# The volume per atom of CaHfO3 (cubic perovskite) as a function of pressure

The question here concerns CaHfO3 (cubic perovskite): for what pressure is its volume per atom equal to 12.94 Å³, within 0.04 Å³? I address it with PET-OMat-S+D3(BJ), as implemented in UPET. Calculations are available only at the following settings: 0, 3, 6, 9 and 12 GPa.

A first calculation at 0 GPa yields 13.58 Å³. The value so far is too high. Since pressure lowers the volume per atom, I move to 3 GPa, which gives 13.35 Å³. A straight line through the last two runs reaches the target at about 8.3 GPa. The nearest available setting is 9 GPa, and there I obtain 12.95 Å³. This lies within the tolerance of the target, so I end the search here, after three runs.